## A search for a wanted minimum direct gap among crystals that contain zinc

Which of 12 crystals that contain zinc has a minimum direct gap of 0.165 eV, within 0.040 eV? Calculations in CP2K 2026.2 with rev-vdW-DF2 answer this, one candidate after another.

The table below gives the formation energy for each candidate. These values come from earlier calculations.

| candidate | formation energy (eV/atom) |
|---|---|
| ZnS (wurtzite) | −0.925 |
| ZnHgS2 (P3m1) | −0.502 |
| Zn2Cd2Te3Se (R3m) | −0.445 |
| ZnCd3Se3S (R3m) | −0.650 |
| ZnSnN2 (Pna2_1) | −0.020 |
| Sr2ZnAs2 (I4/mmm) | −0.868 |
| ZnCd3Se4 (P3m1) | −0.598 |
| ZnCdSe2 (R3m) | −0.608 |
| CdZnS2 (P3m1) | −0.805 |
| ZnCdSe2 (P-4m2) | −0.618 |
| Zn3TeSeS (Imm2) | −0.618 |
| Zn3Cd2SeS4 (R3m) | −0.776 |

For crystals that contain zinc, earlier results link formation energy and minimum direct gap. When the formation energy is higher, the minimum direct gap is mostly smaller. This guides the search.

We start with ZnHgS2. The calculation gives 0.250 eV. This is above the target. A higher formation energy should help. Zn2Cd2Te3Se has a formation energy of −0.445 eV/atom, and its result is 0.310 eV. With Zn2Cd2Te3Se, the value moved the wrong way. The rule of thumb does not hold here. The formation energy alone does not decide the result. We continue. Since the result is too high, the next candidate has a higher formation energy. It is ZnSnN2, whose formation energy is −0.020 eV/atom. The calculation gives 0.193 eV. The result lies within the tolerance. So this is the crystal sought.